Worked exercise: from a list of 13 crystals of two elements, identify one with a degree of spin polarisation near the Fermi level of 20.1 %, give or take 3.0 %. The calculations use RPBE in VASP and are done one by one.

From earlier calculations, the mean nearest-neighbour distance of each candidate is already known, as listed below.

| candidate | structure | mean nearest-neighbour distance (Å) |
|---|---|---|
| ScNi5 | P6/mmm | 2.4717 |
| FeSi | P6_3/mmc | 2.2893 |
| CrN | rock salt | 2.0989 |
| MnFe3 | P4/mmm | 2.4647 |
| MnZn | CsCl type | 2.6394 |
| CoSi | Pnma | 2.2953 |
| AlCo | P4/nmm | 2.4481 |
| FeSi | rock salt | 2.3784 |
| VO2 | rutile | 1.9396 |
| VO2 | P4_2/mnm | 1.9370 |
| CoRh | P4/mmm | 2.5667 |
| AlCo | R-3m | 2.5149 |
| CoSi | CsCl type | 2.4267 |

Among crystals of two elements, a larger mean nearest-neighbour distance has mostly gone with a lower degree of spin polarisation near the Fermi level in earlier results, and this guides which candidate to try.

The search opens with VO2 (rutile), which gives 99.5 %. Too high, so a larger mean nearest-neighbour distance is wanted. We take MnZn (2.6394 Å), which yields 19.0 %. So this is the crystal we were seeking, and no further candidates need be examined.